## Dependence of the volume per atom of Au2Bi (P6_3/mmc) on pressure

Calculations with PBE+D3 in VASP 6.6.1 are used to find the pressure at which Au2Bi (P6_3/mmc) has a volume per atom of 21.80 Å³, within 0.02 Å³. Only the settings 0, 0.5, 1 and 1.5 GPa are available for runs.

At 1.5 GPa, a value of 21.47 Å³ is obtained in the first run. The value obtained so far is too low. Since pressure lowers the volume per atom, 1 GPa was run next, and 21.58 Å³ was obtained. The last two runs, joined by a straight line, point to about 0.00 GPa. The nearest setting that can be used is 0 GPa, where 21.81 Å³ is found. The target of 21.80 Å³ is thereby met within the tolerance. No further runs are needed.

The runs described above are collected in the following table in chronological order.

```
pressure (GPa)  volume per atom (Å³)
1.5                            21.47
1                              21.58
0                              21.81
```